This section looks for the biaxial strain in the (0001) plane at which the volume per atom of LaAgNCl (R3m) is 19.57 Å³, within 0.03 Å³. All runs use LDA in CP2K. Calculations can be carried out only at the following settings: 0, +1, +2 and +3 %.

The search starts at 0 %, which gives 19.20 Å³.

Physically, stretching a crystal usually gives it more volume. The value so far being too low, the next run uses +1 % and produces 19.36 Å³.

Using a straight line through the last two runs, the estimate is about +2.3 %. The nearest setting, +2 %, yields 19.51 Å³.

Since the last step was too small, the next run goes further, to +3 %, and gives 19.65 Å³.

The search ends without a match. Settings +2 % and +3 % are neighbours, and their results bracket the target of 19.57 Å³, yet both fall outside the tolerance. Of the two, +2 % comes closest at 19.51 Å³. Linear interpolation places the target at about +2.4 %.